**Finding the pressure that gives CaLi2SiO4 (I-42m) its wanted volume per atom**

Which pressure gives CaLi2SiO4 (I-42m) a volume per atom of 10.04 Å³, within 0.05 Å³, is the question here, and calculations with PBEsol in VASP settle it. We restrict the runs to 0, 2.5, 5, 7.5 and 10 GPa, and no intermediate settings are computed.

The search starts at 0 GPa, where the result is 10.20 Å³.

The current result is too high, and pressure lowers the volume per atom. The next run therefore uses 5 GPa and yields 9.73 Å³.

Drawing a straight line through the two latest results puts the target near 1.7 GPa. At 2.5 GPa, the closest setting on offer, the result is 9.95 Å³.

Neither 0 GPa nor 2.5 GPa brings the result within the tolerance, although the target of 10.04 Å³ lies between their values. The search therefore reports 2.5 GPa as the closest, with 9.95 Å³, and estimates from a straight line between the two that the target lies at about 1.6 GPa.